At which strain along [001] under uniaxial stress does the volume per atom of Ni5Pd3Si8 (Cm) attain 12.671 Å³, within a tolerance of 0.002 Å³? This question is addressed by LDA calculations in SIESTA 5.4.2. Runs could be performed exclusively at -1.5, 0, +1.5 and +3 %, and no intermediate settings were considered.

At 0 %, the first result is 12.625 Å³. The current value is too low. As stretching a crystal usually gives it more volume, the appropriate next setting is +3 %, for which the calculation returned 12.676 Å³. The target is located between the runs at 0 % and +3 %. Accordingly, +1.5 % is tried next and gives 12.671 Å³. The result agrees with the target of 12.671 Å³ within the tolerance, which concludes the search.

A summary of all runs, arranged in the order in which they were made, is provided below.

| strain (%) | volume per atom (Å³) |
|---|---|
| 0 | 12.625 |
| 3 | 12.676 |
| 1.5 | 12.671 |